### Finding the right minimum direct gap among crystals that contain molybdenum

The aim here is to find, among 8 crystals that contain molybdenum, one with a minimum direct gap of 2.0 eV to within 0.1 eV. Each candidate is calculated in turn using optB88-vdW in SIESTA 5.4.2. Each candidate's volume per atom has been calculated before, and the values are gathered here.

\begin{tabular}{lrr}
\hline
candidate & structure & volume per atom (Å³) \\
\hline
HfMoO5 & I4mm & 19.43 \\
WMoTe4 & P-6m2 & 26.87 \\
WMoS4 & Cc & 18.40 \\
WMoS4 & P-6m2 & 18.44 \\
WMoSe4 & P-6m2 & 21.38 \\
WMoTe4 & Cc & 26.89 \\
MoTe2 & P6\_3/mmc & 26.54 \\
MoO3 & P2\_1/m & 12.73 \\
\hline
\end{tabular}

Earlier work on crystals that contain molybdenum suggests a helpful rule for them: where the volume per atom is larger, the minimum direct gap is mostly smaller. This guides the choice.

First up is WMoTe4 (Cc), which gives 0.9 eV.

The last result is too low, which points to a crystal with a smaller volume per atom. For WMoS4 (Cc), with 18.40 Å³, we get 1.2 eV.

Since the result is below the target, the next candidate should have a smaller volume per atom. We pick MoO3 (12.73 Å³), which gives 2.5 eV.

Where does this leave the search? Judging by the results and the rule used to choose candidates, the wanted volume per atom lies between 12.73 Å³ and 18.40 Å³. None of the remaining candidates sits in that window, so the search ends after three runs. The best we found was 2.5 eV for MoO3.